### Finding the volume per atom that gives OsBi (rock salt) the wanted pressure

At which volume per atom does the pressure of OsBi (rock salt) reach -8 GPa, within 1 GPa? To answer this I ran calculations with r2SCAN in VASP. Runs are possible only at the following settings: 20.43, 20.855, 22.132 and 22.771 Å³.

At 20.43 Å³, the first calculation gave 7 GPa.

It is known that a smaller volume means a higher pressure. As the value was too high, the next run used 20.855 Å³, and the result was 4 GPa.

A linear estimate based on the last two runs gives about 22.56 Å³, so I took the nearest available setting, 22.771 Å³. It gave -8 GPa.

As this is within the tolerance, no further runs were needed. The search took three runs in total.